The target is a strain normal to the plane of 1.553 % for Sn4TeSe2S (Pmm2), within 0.100 %. The setting to vary is the biaxial strain in the (001) plane. Each run uses PBEsol in GPAW 26.7.0. The search is limited to the settings -2, -1, +1 and +2 %.

We start at +1 %. The result is -0.744 %. The value so far is too low. We know that a crystal that is stretched in a plane usually gets thinner across it. The next setting is therefore -1 %. It gives 0.738 %. Draw a straight line through the last two points. It meets the target near -2.1 %. At -2 %, the closest setting, we get 1.515 %. The target of 1.553 % is met within the tolerance. The search stops here.